Calculations with HSE06@PBE in GPAW were run for MgZnSeS (P3m1) to find the pressure giving a band gap of 2.932 eV, within 0.030 eV. Structural relaxation had been carried out earlier with PBEsol, and the relaxed structures were used as given. The available settings were 0, 1.5, 3 and 6 GPa, and no runs were made at other values.

The search began with a run at 1.5 GPa and a result of 2.806 eV. The value was below the target. Since a single run gave no direction, we tried 6 GPa next, which gave 3.009 eV. The last two runs, joined by a straight line, pointed to about 4.3 GPa. The next run was therefore made at 3 GPa, the nearest available setting, and gave 2.879 eV. The target of 2.932 eV lay between the results for 3 GPa and 6 GPa, but neither came within the tolerance. The closest was 3 GPa, with 2.879 eV. A straight line between the two results reached the target at about 4.2 GPa.